### Looking through films with (110) faces for the right ionisation energy

We had 13 films with (110) faces and wanted one with an ionisation energy of 4.72 eV, give or take 0.10 eV. Each candidate took its own r2SCAN calculation in VASP, one after the other. We did not relax the structures in these runs. That had been done beforehand with PBEsol. Earlier calculations had already given us the band gap of all the candidates. They are listed here.

| candidate | crystal structure | film | band gap (eV) |
|---|---|---|---|
| MgSiAs2(110) | I-42d | 8.4 Å | 1.09 |
| B4As3N(110) | – | 14 Å, N at the surface | 0.17 |
| GaAgSe2(110) | I-42d | 4.2 Å | 2.60 |
| BaZnF4(110) | Cmc2_1 | 8.0 Å | 5.26 |
| ScInN2(110) | P4/mmm | 9.1 Å | 0.42 |
| TiO2(110) | I4_1/amd | 6.7 Å | 2.58 |
| SiGe(110) | zinc blende | 11.8 Å, H-capped | 1.21 |
| In2SbAs(110) | – | 9 Å, As at the surface | 0.90 |
| Ba2PtH6(110) | Cmce | 10.9 Å | 2.35 |
| ZnSnSb2(110) | – | 9 Å, Sb at the surface | 0.18 |
| Zr3Sn3Te2S10(110) | – | 8 Å, Te at the surface | 0.50 |
| GeSe2(110) | I-42d | 10.2 Å | 1.67 |
| SnC(110) | zinc blende | 5.3 Å, H-capped | 2.58 |

The choice was guided by earlier results for films with (110) faces, where those with a larger band gap mostly also had a higher ionisation energy. Our first calculation was for In2SbAs(110) and gave an ionisation energy of 4.92 eV. That was too high, so the next crystal had a smaller band gap. It was Zr3Sn3Te2S10(110), with 0.50 eV, and it gave 5.81 eV. Zr3Sn3Te2S10(110) broke the rule of thumb and moved away from the target, so more than band gap was at play. The search went on. With the result above the target, we chose ZnSnSb2(110), which had a smaller band gap at 0.18 eV, and got 4.68 eV. So this was the crystal we had been looking for.